The task is to find the biaxial strain in the (0001) plane at which the density of Ba3CaNb2O9 (P6_3/mmc) reaches 5.25 g/cm³, to within 0.01 g/cm³. Calculations with SevenNet-l3i5 in SevenNet 0.13.0 are used to answer it. Calculations can only be run at the following settings: -2, -1, 0, +1 and +2 %.

The initial run was made at 0 % and gave 5.33 g/cm³. The result stands too high, and stretching a crystal usually lowers its density. On that basis +2 % is chosen next and gives 5.21 g/cm³.

A straight line through the last two runs suggests +1.3 %. The nearest setting that can be used is +1 %, giving 5.27 g/cm³. The search ends without a match. Settings +1 % and +2 % are adjacent and bracket the target of 5.25 g/cm³, yet both fall outside tolerance. +1 % comes closest with 5.27 g/cm³, and linear interpolation places the target at roughly +1.3 %.